The task is to find, among 12 films with (11-20) faces, a crystal whose net spin moment per atom is 0.68 μB within 0.05 μB. We use PBE in VASP and calculate one candidate after the other.

The following table shows the mean nearest-neighbour distance for all candidates, known from earlier calculations.

```
candidate        crystal structure                    film  mean nearest-neighbour distance (Å)
MnSb(11-20)              NiAs type                   8.2 Å                                 2.70
FeCoNi(11-20)                 P3m1                  10.0 Å                                 2.39
Fe2TeSe(11-20)               P-6m2                   6.0 Å                                 2.34
EuSnN2(11-20)                 P3m1                   3.8 Å                                 2.10
KNdO2(11-20)                  R-3m                   5.4 Å                                 2.38
EuAl2Si2(11-20)              P-3m1                   8.4 Å                                 2.59
MnZnTeO(11-20)                P3m1                   3.9 Å                                 2.10
MgNiO2(11-20)                 R-3m                   4.5 Å                                 2.01
TiMo2N3(11-20)                   –  9 Å, Ti at the surface                                 2.10
CoAg(11-20)                   R-3m                   6.8 Å                                 2.51
Ni(11-20)                      hcp                   5.0 Å                                 2.40
NdY(11-20)                    R-3m                   3.6 Å                                 3.56
```

For films with (11-20) faces, a larger mean nearest-neighbour distance mostly goes with a larger net spin moment per atom, according to earlier results. This helps us decide which candidate to try.

For TiMo2N3(11-20), our first candidate, the calculation gives 0.09 μB.

The value is too low, so we choose CoAg(11-20), which has a larger mean nearest-neighbour distance of 2.51 Å. The calculation gives 0.88 μB.

A straight line through the last two results puts the target at a mean nearest-neighbour distance of about 2.41 Å. Of the remaining candidates, Ni(11-20) (2.40 Å) comes nearest, and it gives 0.70 μB.

The result is within the tolerance, and this crystal is the one the search was after.